Young's modulus of crystals of space group R3 that contain oxygen: search for a target value

The aim is a crystal among 14 crystals of space group R3 that contain oxygen whose Young's modulus is 136.9 GPa, within 5.0 GPa. The Young's modulus is obtained with MACE-MPA-0 in MACE for one candidate after another. The table lists the formation energy of each candidate from earlier calculations.

```
candidate     formation energy (eV/atom)
AlGaBi2O6                         -1.942
LaAl2Ga5O12                       -2.408
LaTiRu2O6                         -2.088
ScAlGaBiO6                        -2.475
Sc2Al3In3O12                      -2.683
LiAgBi2O6                         -1.031
LaScAlBiO6                        -2.811
NaNb2AgO6                         -2.257
ScGaO3                            -2.733
LaY2ScO6                          -3.629
Y2ScGaO6                          -3.177
YTiAl2O6                          -3.153
Cu2GeSnO6                         -1.237
LiTaNbAgO6                        -2.387
```

The choice among crystals of space group R3 that contain oxygen is guided by earlier results. Within crystals of space group R3 that contain oxygen, a higher formation energy mostly comes with a lower Young's modulus.

For Sc2Al3In3O12, the first candidate, the Young's modulus comes out as 212.9 GPa. The result exceeds the target. Cu2GeSnO6, whose formation energy is higher at -1.237 eV/atom, follows and gives 138.4 GPa. This is the crystal that was looked for, and the search ends.